Which of 9 films with (11-20) faces has an ionisation energy of 8.32 eV, within 0.08 eV? The ionisation energy is calculated for one candidate at a time, with PBEsol in VASP 6.6.1. The table lists the candidates with their band gap. The values come from earlier calculations.

| candidate | crystal structure | film | band gap (eV) |
|---|---|---|---|
| Sc2AlGaN4(11-20) | P3m1 | 8.3 Å | 2.11 |
| Al2CO(11-20) | P-6m2 | 6.9 Å | 2.29 |
| LiAgCl2(11-20) | R3m | 6.0 Å | 2.89 |
| MgSnCS(11-20) | R3m | 3.8 Å | 0.87 |
| MgSnN2(11-20) | P3m1 | 6.8 Å | 0.45 |
| In2SbP(11-20) | R3m | 8.7 Å | 0.91 |
| Ge2TeS(11-20) | R3m | 10.0 Å | 0.54 |
| CsBrF6(11-20) | R-3 | 8.0 Å | 3.92 |
| Y2ScAlN4(11-20) | R3m | 6.5 Å | 1.24 |

Earlier results for films with (11-20) faces show that those with a larger band gap mostly have a higher ionisation energy. This trend guided the choice of candidates.

The search begins with In2SbP(11-20), which gives 4.86 eV. The value is too low. The search moves to a larger band gap. CsBrF6(11-20), with 3.92 eV, gives 8.36 eV. This crystal is therefore the one sought.